**Matching a wanted density within a set of crystals of the Cu3Au type**

Among 10 crystals of the Cu3Au type, one was sought whose density came to 4.43 g/cm³, to within 0.40 g/cm³. The candidates were calculated one by one with PBE, using VASP.

Before the search, the mean atomic mass of every candidate was available. These values are listed in the table that follows.

```json
[
  {"candidate": "Cs3In", "mean atomic mass (u)": 128},
  {"candidate": "EuRu3", "mean atomic mass (u)": 114},
  {"candidate": "WSn3", "mean atomic mass (u)": 135},
  {"candidate": "PtSe3", "mean atomic mass (u)": 108},
  {"candidate": "Hf3Pd", "mean atomic mass (u)": 160},
  {"candidate": "Os3C", "mean atomic mass (u)": 146},
  {"candidate": "Ca3Ge", "mean atomic mass (u)": 48},
  {"candidate": "IrBi3", "mean atomic mass (u)": 205},
  {"candidate": "CuP3", "mean atomic mass (u)": 39},
  {"candidate": "CdS3", "mean atomic mass (u)": 52}
]
```

Earlier results for crystals of the Cu3Au type had shown that those with a higher mean atomic mass mostly had a higher density, and this guided the choice.

Starting with PtSe3, the calculation gave 9.39 g/cm³.

The value lay above the target. The next candidate therefore had a lower mean atomic mass: CdS3, with 52 u, which gave 4.66 g/cm³.

The crystal examined last was accordingly the one being looked for.